Among 15 crystals of three elements, the aim is to find one with an elastic constant C13 of 97.8 GPa, within 4.0 GPa. The elastic constant C13 is calculated with PET-MAD-S 1.6 in UPET, one candidate at a time.

The table below lists the volume per atom for each candidate. These values come from earlier calculations.

```
candidate        volume per atom (Å³)
SiPbP2 (P3m1)                   27.73
LiHfGe (I4/mmm)                 17.25
GaAlSb2 (P-4m2)                 29.24
Ta4V3C7 (R-3m)                  10.20
SrMg2N2 (P-3m1)                 14.41
GaAlN2 (P3m1)                   10.90
BeGeAs2 (P3m1)                  20.05
InCuSe2 (R3m)                   24.45
Al2CdCu (P-3m1)                 18.62
TiNbSi (P3m1)                   17.30
CuAuSn2 (R3)                    20.87
Cu2SeS (P3m1)                   18.59
ZrSi2C3 (P3m1)                  12.32
Ag2BrF (R-3m)                   18.75
Zn2PbP2 (P-4m2)                 19.84
```

For crystals of three elements, the elastic constant C13 has mostly decreased as the volume per atom increased in earlier results. The choice of the next candidate follows this pattern.

Ta4V3C7 is calculated first. The result is 164.6 GPa.

Too high a value calls for a larger volume per atom. The candidate Ag2BrF, with 18.75 Å³, is calculated next and gives 43.4 GPa.

A linear estimate from the last two results places the target near a volume per atom of 14.91 Å³. The closest remaining candidate is SrMg2N2, at 14.41 Å³. Its result is 50.3 GPa.

Too low a value calls for a smaller volume per atom. The candidate GaAlN2, with 10.90 Å³, is calculated next and gives 96.0 GPa.

At 96.0 GPa, the value for GaAlN2 is close enough to 97.8 GPa. The search is complete after four runs.